The question is at which thickness of a film with (110) faces the mean nearest-neighbour distance of AlAs (zinc blende) reaches 2.4396 Å, within 0.0020 Å. We answer it with r2SCAN calculations in GPAW. Any run has to use one of 4, 8, 12 and 16.1 Å. Settings in between are not available.

Starting from 4 Å, we obtain 2.3851 Å.

The first run used a setting at the end of the range. Its result was too low. Only settings on one side remain. The next run uses 8 Å. It gives 2.4315 Å.

Good direction, not there yet. Going further to 12 Å gives 2.4391 Å.

The result matches 2.4396 Å within the tolerance, which ends the search after three runs.